TiCoAs (half-Heusler): setting the lattice parameter a by pressure

For TiCoAs (half-Heusler), we search for the pressure that gives a lattice parameter a of 5.5830 Å, with a tolerance of 0.0050 Å. The calculations use PBE in Quantum ESPRESSO. The settings we are able to run are 0, 2.5, 5 and 10 GPa, and no others.

At 5 GPa, our first calculation gives 5.5570 Å. It helps to remember that pressure usually shortens the lattice parameters. Our value is too low, so 2.5 GPa is the next setting on the right side, and it gives 5.5842 Å. This is within the tolerance of the target, so the search stops here. For the record, interpolation between runs gives about 2.61 GPa for exactly 5.5830 Å.